The change in volume per atom of Na3CuI4 (R-3m) as a function of pressure

At which pressure does the change in volume per atom of Na3CuI4 (R-3m) come to -5.598 %, to within 0.300 %? This question is addressed through PBEsol+U calculations carried out in the unnamed plane-wave code. It should be noted that results can be obtained only at 0.5, 1, 1.5 and 2 GPa.

The initial run was made at 0.5 GPa and produced -2.037 %.

The first run used the setting at one end of the range, and its value came out too high. That leaves only the settings on one side, so 1.5 GPa is tried next. It gives -5.545 %. The search is therefore complete, having required two runs in total.